A search for a set effective electron mass across crystals of three elements

Goal: pick, from 14 crystals of three elements, a crystal with an effective electron mass of 0.89 mₑ within 0.02 mₑ. The effective electron mass comes from LDA runs in FLEUR MaX-R8.1, one candidate at a time. The crystal structures come from an earlier relaxation with rev-vdW-DF2. Earlier calculations supply the minimum direct gap for every candidate. The table collects these values.

| candidate | structure | minimum direct gap (eV) |
|---|---|---|
| CdSn3O4 | Cm | 0.94 |
| CdPbO2 | P4mm | 1.57 |
| BaSnO2 | P4/nmm | 2.26 |
| Pb2SeS | Amm2 | 0.79 |
| CdGe2Br6 | P-3m1 | 2.10 |
| Ge2Sb2S5 | P-3m1 | 0.31 |
| CdPb2I6 | P3m1 | 1.91 |
| HfPtS4 | P2/m | 0.81 |
| Sc2Ge2Se5 | P-3m1 | 0.71 |
| CdPbBr4 | P2/m | 2.79 |
| Y2Ge2Te5 | P-3m1 | 0.88 |
| CdPb2Br6 | P3m1 | 2.07 |
| MgPbI4 | R-3m | 1.76 |
| SnPbBr4 | P2/m | 1.97 |

Earlier results show a trend within crystals of three elements. A larger minimum direct gap mostly comes with a larger effective electron mass, which points to the next candidate.

First, MgPbI4 yields 0.66 mₑ. To raise the value, we pick a crystal with a larger minimum direct gap, BaSnO2 at 2.26 eV. It gives 0.88 mₑ. This crystal satisfies the target of 0.89 mₑ within the tolerance, and the search closes after two runs.